**Searching crystals of three elements for a wanted minimum direct gap**

Which of 11 crystals of three elements has a minimum direct gap of 5.18 eV, within 0.10 eV? We calculate the minimum direct gap for one candidate at a time with r2SCAN in the unnamed plane-wave code. The calculations start from structures that had already been relaxed with PBEsol. The mean atomic mass of each candidate is already known and is listed below.

| candidate | structure | mean atomic mass (u) |
|---|---|---|
| MgZn2O3 | Imm2 | 34 |
| MgZnO2 | P-4m2 | 30 |
| LaNbO4 | P2_1 | 49 |
| Ga3InN4 | Cm | 48 |
| GeSe4C | C2/m | 67 |
| Zn2CdO3 | Imm2 | 49 |
| Na2PbO2 | P2_12_12_1 | 57 |
| Si2GeN4 | Pm | 26 |
| Sc2Si2O7 | C2/m | 23 |
| WSnO5 | Amm2 | 55 |
| Ca3CdO4 | P4/mmm | 37 |

For crystals of three elements, earlier results suggest that the minimum direct gap is mostly smaller where the mean atomic mass is higher. We let this guide the search. For the first candidate, Ga3InN4, the calculation gives 1.41 eV. Too low, so we move to a lower mean atomic mass and try Sc2Si2O7 (23 u). Its result is 5.17 eV. This crystal meets the target of 5.18 eV within the tolerance, which ends the search after two runs.